In this exercise, we look for the strain along [001] under uniaxial stress at which ZnCdO2 (Pmc2_1) has a mean nearest-neighbour distance of 2.0531 Å, to within 0.0004 Å. The calculations use PBE in Quantum ESPRESSO. The available runs cover 0, +1, +2 and +3 %, and no other settings.

We start at 0 % and get 2.0506 Å. The current value is too low. We know that stretching a crystal usually moves its atoms apart. That points to +2 % as the next setting, and it gives 2.0560 Å. A straight line through the last two runs reaches the target at about +0.9 %. The nearest available setting is +1 %, which gives 2.0532 Å. The result is within the tolerance, and the search is finished after three runs.

The table below lists all the runs described above, in the order in which they were made.

| strain (%) | mean nearest-neighbour distance (Å) |
|---|---|
| 0 | 2.0506 |
| 2 | 2.0560 |
| 1 | 2.0532 |